**Worked exercise: finding the pressure that gives Ta2Al3C4 (P6_3/mmc) a chosen density**

Problem: at which pressure does the density of Ta2Al3C4 (P6_3/mmc) reach 8.16 g/cm³, within 0.02 g/cm³? We answer this with calculations using PET-OMat-S in UPET 0.3.1. Runs are possible only at the settings 0, 2.5, 5, 7.5 and 10 GPa.

At 0 GPa, the calculation gives 8.00 g/cm³.

We have a value that is too low. It is known that pressure raises the density. That points the search toward 2.5 GPa. With 2.5 GPa we obtain 8.10 g/cm³.

We draw a straight line through the last two results. It meets the target near 4.0 GPa. We run at 5 GPa, the closest setting, and get 8.20 g/cm³.

The settings 2.5 GPa and 5 GPa are neighbours. The target 8.16 g/cm³ lies between their results. Neither result is within the tolerance, however. The closer of the two is 5 GPa, with 8.20 g/cm³. A straight line between the two results reaches the target at about 4.0 GPa.